**Tuning the mean nearest-neighbour distance of VMoTe2S2 (P3m1) by strain along [1-100] under uniaxial stress**

At which strain along [1-100] under uniaxial stress does the mean nearest-neighbour distance of VMoTe2S2 (P3m1) reach 2.4846 Å, within 0.0001 Å? We answer this with calculations using PBE+D3(BJ) in the unnamed plane-wave code. Only the following settings can be used in a run: -1.5, -0.75, 0, +0.75 and +1.5 %.

Starting at 0 %, the calculation gives 2.4843 Å. The next run uses +1.5 % and gives 2.4851 Å. This choice follows from two facts: the value so far is too low, and stretching a crystal usually moves its atoms apart. A linear estimate from the last two runs puts the target near +0.56 %. We use the closest available setting, +0.75 %. It gives 2.4846 Å. The result meets the target of 2.4846 Å within the tolerance. The search stops here.